Which of 11 crystals that contain niobium has a density of 5.6 g/cm³, within 0.3 g/cm³? We calculate the density for one candidate at a time, with PBEsol in the unnamed plane-wave code.

Known mean atomic masses of the candidates:

| candidate | structure | mean atomic mass (u) |
|---|---|---|
| Zr3Hf2NbN6 | P3m1 | 67.30 |
| Li2TaNbN2Cl2 | P3m1 | 48.33 |
| TaNb3Co8 | R3m | 77.59 |
| TaNbMoP3 | P3m1 | 77.12 |
| NbW | P4/nmm | 138.37 |
| TiTa2NbC4 | I-4m2 | 68.84 |
| Ta2NbN3 | P-62m | 82.80 |
| Li4NbZn3O8 | R-3m | 27.80 |
| TiNbN2 | R3m | 42.20 |
| TiNb2GeC4 | P3m1 | 44.29 |
| NbAl | P4/mmm | 59.94 |

Among crystals that contain niobium, a higher mean atomic mass has mostly gone with a higher density in earlier results, and the choice follows this.

1. Starting with TiTa2NbC4, we obtain a density of 10.7 g/cm³.
2. Since the value is too high, we pick Li4NbZn3O8, whose mean atomic mass is lower at 27.80 u. The result is 4.9 g/cm³.
3. A linear estimate from the last two results places the target near a mean atomic mass of 32.75 u. The closest remaining candidate is TiNbN2, at 42.20 u, which gives 5.6 g/cm³.

This is the crystal that was looked for, and the search ends.